This search looked for a crystal among 13 crystals of space group F-43m with a formation energy of −0.499 eV/atom, within 0.100 eV/atom. The formation energy was computed one candidate at a time, with PBE in GPAW 26.7.0. The mean atomic mass of each candidate was already known and is listed in the following table.

| candidate | mean atomic mass (u) |
|---|---|
| GaIn4CuS8 | 60.6 |
| CaLiAlAg | 45.5 |
| ScVIr6B | 140.0 |
| KSrLaWO6 | 54.5 |
| AlCoCuRu | 62.6 |
| TaPd5 | 118.8 |
| MnInNiSn | 86.8 |
| MnCoNiSi | 50.2 |
| CsRbGeF6 | 45.0 |
| K2ZrZnS4 | 45.4 |
| CaTaFePbO6 | 58.0 |
| CaZrTiPbO6 | 48.2 |
| SrZrTiPbO6 | 53.0 |

Since earlier results for crystals of space group F-43m mostly paired a higher mean atomic mass with a higher formation energy, this was used to decide which candidate to try.

The first candidate was AlCoCuRu, with a calculated formation energy of −0.081 eV/atom.

This was too high, so a crystal with a lower mean atomic mass was chosen next: SrZrTiPbO6, whose mean atomic mass was 53.0 u. It gave −2.771 eV/atom.

From a straight line through the last two results, the target corresponded to a mean atomic mass of about 61.1 u. Among the candidates left, GaIn4CuS8 was nearest at 60.6 u. Its result was −0.545 eV/atom.

This identified the crystal that had been sought, so no more candidates were checked.